Out of 11 crystals of four elements, which has a formation energy of 1.2312 eV/atom, within 0.0900 eV/atom? I computed candidates one after another with PBEsol in Quantum ESPRESSO.

Known mean atomic mass of each candidate:

```
candidate           mean atomic mass (u)
GeSnPb4C4 (Imm2)                     107
CuAgPdSn (Pm)                         99
Ni3Pd3SiGe2 (Pm)                      74
Zr2HfTa2N5 (R-3m)                     79
CuAgSb2S4 (Pmn2_1)                    68
VAl6GaO12 (R3)                        24
Zr2Nb3C2N3 (R3m)                      53
Ta2Nb2VN5 (Imm2)                      67
Li7Mn4CoO12 (C2)                      22
Si6GeSn2C3 (P1)                       43
Rb4TiPtH12 (P-3m1)                    33
```

For crystals of four elements, previous calculations show mean atomic mass and formation energy mostly rising together: a higher mean atomic mass, a higher formation energy. The choice follows from that. Ni3Pd3SiGe2 goes first and gives a formation energy of -0.5055 eV/atom. As the value fell short of the target, GeSnPb4C4, whose mean atomic mass is higher at 107 u, was calculated next and gave 1.1811 eV/atom. So this one matches 1.2312 eV/atom, and the search ends here.